The goal is a band gap of 2.01 eV, within 0.08 eV. There are 12 crystals that contain zinc to choose from, and each is calculated with r2SCAN in GPAW 26.7.0 only when needed. Before starting, look at the mean nearest-neighbour distance of the candidates, which earlier calculations provide:

```
candidate          mean nearest-neighbour distance (Å)
MgZnCd2O4 (Pm)                                  2.0234
CeZnCu (Imm2)                                   2.7353
CaZnO2 (R3m)                                    2.0281
TiZnAg2 (Heusler)                               2.7558
BaZn (CsCl type)                                3.5472
Zn4Te2SeS (P-42m)                               2.4525
MgZn2HgSe4 (Pmm2)                               2.5006
ZnCd2Ge (F-43m)                                 2.9509
CaZnF4 (I4_1/a)                                 1.9921
MgZn2Se3 (P-3m1)                                2.6739
Zn2BiBr (R-3m)                                  2.8703
K4ZnAs2 (R-3m)                                  2.9010
```

For crystals that contain zinc, the mean nearest-neighbour distance and the band gap mostly move in opposite directions in earlier results, with a larger mean nearest-neighbour distance going with a smaller band gap. The choice below follows this.

We start with CeZnCu. Its band gap comes out as 0.00 eV.

Since the result is too low, we pick a crystal with a smaller mean nearest-neighbour distance, namely CaZnO2 (2.0281 Å), and get 1.98 eV.

Since the result lies within the tolerance, the search is over and this crystal is the one sought.